The search covers 12 crystals that contain bromine and stops at one whose transverse speed of sound is 2.277 km/s, within 0.040 km/s. Calculations use PBEsol in the unnamed plane-wave code, one candidate per run. The following table lists the volume per atom for each candidate, taken from earlier calculations.

| candidate | structure | volume per atom (Å³) |
|---|---|---|
| La5Pb3Br | P6_3/mcm | 30.96 |
| InSb2BrO4 | P4/mmm | 15.50 |
| In2IBr | C2/m | 32.61 |
| RbGe2AsBr2 | P-6m2 | 27.21 |
| Ca5Br8Cl2 | P4/n | 26.51 |
| ScBr2Cl | Pm | 31.12 |
| YCd2BiBr2O4 | Pm | 21.03 |
| Cs2SeBr6 | Fm-3m | 33.80 |
| Th2BrN2Cl | P2_1/m | 19.64 |
| Ac4Br3ClO4 | I4mm | 22.11 |
| LaScBr4Cl2 | Pm | 29.09 |
| Cs2ZrBr6 | Fm-3m | 34.95 |

The choice of candidate follows a trend from earlier results for crystals that contain bromine: where the volume per atom is larger, the transverse speed of sound is mostly lower.

Calculation of InSb2BrO4 comes first and gives 2.479 km/s. To lower the result, the search moves to a larger volume per atom, choosing Th2BrN2Cl (19.64 Å³). Its result is 2.276 km/s. This crystal is the one that was looked for, and the search ends after two runs.